The aim is to find the strain along [0001] under uniaxial stress at which NaYbS2 (R-3m) has a density of 5.016 g/cm³, within 0.007 g/cm³. The density is calculated with r2SCAN in VASP. The available settings are limited to -2, -1, 0, +1 and +2 %.

A first calculation at 0 % gives 4.996 g/cm³. The value so far is too low. Since stretching a crystal usually lowers its density, the next setting is -1 %, which gives 5.029 g/cm³. Since 5.016 g/cm³ falls between the results for the neighbouring settings -1 % and 0 %, and neither result is within the tolerance, no setting is accepted. The closest is -1 %, with 5.029 g/cm³. A straight line through both results meets the target at about -0.6 %.